# Finding the pressure at which HfSnSe4 (P-3m1) reaches a target mean nearest-neighbour distance

We want the pressure at which HfSnSe4 (P-3m1) has a mean nearest-neighbour distance of 2.6491 Å. A tolerance of 0.0020 Å is allowed. The runs use LDA in VASP 6.6.1. The available settings are 0, 1.5, 3 and 6 GPa. No other values can be run.

The search begins at 6 GPa, where the value is 2.6313 Å. The value so far is too low. Since pressure usually brings the atoms closer together, the next setting is 1.5 GPa. It gives 2.6578 Å. The last two runs define a straight line. It meets the target at roughly 3.0 GPa. At 3 GPa, the nearest setting, we get 2.6484 Å. The result lies within the tolerance, so the search is over.